For PbSe (single layer), which share of Se replaced by S brings the band gap to 1.552 eV, give or take 0.020 eV? We find out by running PBEsol in VASP 6.6.1. Only the settings 0, 25, 50, 75 and 100 % can actually be computed here.

Our first calculation is at 0 %, and it gives 1.135 eV. We started at the edge of the range and landed too low. From here the search can only go one way, so we try 50 %. This gives 1.272 eV. That step went the right way but not far enough, so we go further, to 75 %. It gives 1.439 eV. Drawing a straight line through the last two results, we expect the target at about 92 %. At 100 %, the nearest setting we can use, the result is 1.565 eV. That is within the tolerance, so the search ends here after four runs.